Target: bulk modulus of 309.3 GPa, tolerance 9.0 GPa, among 16 crystals that contain zirconium. Bulk modulus is computed per candidate, using PBEsol in the unnamed code.

Volume per atom of the candidates, from earlier calculations:

```
candidate   structure  volume per atom (Å³)
ZrHfNb2N4       P-6m2                10.975
La2ZrPbO6         R-3                16.119
Zr3C2           P-3m1                15.283
SrZrNi4P4        C2/m                13.653
Ba3Zr2PbO9      P-3m1                14.907
ZrHf3O8          P2/m                12.538
ZrTa4C5          C2/m                11.240
ZrOs        CsCl type                17.118
Ce2ZrSe6        P-3m1                24.835
Zr2NiPtGe2      P-4m2                17.858
ZrWC2          P4/mmm                11.254
ZrPd7As2       I4/mmm                16.123
Ba3Zr2TiO9      P-3m1                13.858
ZrTaAlC         P-6m2                15.363
ZrHf5N8           I-4                15.248
Zr3C2N         P6_322                12.412
```

The choice follows a trend seen before in crystals that contain zirconium. A larger volume per atom there mostly means a lower bulk modulus. Starting with La2ZrPbO6, the bulk modulus comes out as 94.4 GPa. Result too low. Next candidate ZrTa4C5, volume per atom 11.240 Å³, smaller than before. Result 321.4 GPa. Linear estimate: volume per atom near 11.500 Å³. ZrWC2, at 11.254 Å³, is nearest among those left and gives 309.1 GPa. Target met. This crystal ends the search after three runs.